Let's find which strain along [110] under uniaxial stress brings the volume per atom of Ba2HfTiO6 (P4/mmm) to 13.482 Å³, within 0.009 Å³. The calculations use PBEsol in VASP 6.6.1. Runs exist for 0, +0.8, +1.6 and +2.4 %. Those are the only settings we can pick from.

The first run, at +2.4 %, gives 13.662 Å³. The value so far is too high. We know that stretching a crystal usually gives it more volume, so the next setting should lie on the side that corrects this. That points to +0.8 %, which gives 13.543 Å³. A linear estimate from the last two points puts the target near -0.02 %. So we go to 0 %, the closest available setting, and get 13.485 Å³. That meets the target of 13.482 Å³ within the tolerance. The search took three runs in total.